Finding a crystal with a chosen maximum zone-centre phonon frequency without LO shift among crystals of space group P4/mmm

Which of these 11 crystals of space group P4/mmm has a maximum zone-centre phonon frequency without LO shift of 331.43 cm⁻¹, within 20.00 cm⁻¹? The maximum zone-centre phonon frequency without LO shift is calculated for one candidate at a time with LDA in CP2K.

The table below gives the mean atomic mass of each candidate, which is known beforehand.

```
candidate,mean atomic mass (u)
TeSe3,91.1
InSnTe2,122.2
ZrTiGe2O6,38.0
TiVCN,31.2
CdHgTeSe,129.9
InSb,118.3
NiAg3,95.6
CoNiSi4,38.3
GaInS2,62.2
YInP2,66.4
TiVGe2,61.0
```

We can use a trend seen before in crystals of space group P4/mmm: a higher mean atomic mass mostly comes with a lower maximum zone-centre phonon frequency without LO shift. It points to the next candidate.

1. First up is TiVCN, with a maximum zone-centre phonon frequency without LO shift of 662.15 cm⁻¹.
2. The last result sits above the target. Next comes TeSe3, with its higher mean atomic mass of 91.1 u, and it gives 172.93 cm⁻¹.
3. The linear estimate is a mean atomic mass of about 71.7 u. YInP2, whose mean atomic mass is 66.4 u, comes nearest and gives 286.67 cm⁻¹.
4. Drawing a straight line through the last two results, the target should lie near a mean atomic mass of 56.7 u. The closest remaining candidate is TiVGe2 (61.0 u), which gave 332.74 cm⁻¹.

Found it after four runs. The search ends.